**Tuning the band gap of In4SbAsP2 (P-4m2) by pressure**

The aim was to find the pressure at which In4SbAsP2 (P-4m2) attained a band gap of 0.765 eV within 0.030 eV. Calculations were performed with HSE06 in PySCF. The calculations were carried out on structures relaxed with PBEsol. Only the settings 0, 2, 4, 6 and 8 GPa were available for the calculations.

We started at 6 GPa and obtained 0.870 eV.
As the value lay above the target and its dependence on the setting was not yet known, a second point at 2 GPa was calculated. It gave 0.591 eV.
A straight line through the last two runs reached the target at about 4.5 GPa. The nearest available setting, 4 GPa, gave 0.753 eV.
The target of 0.765 eV was thus met within the tolerance, and no further runs were made.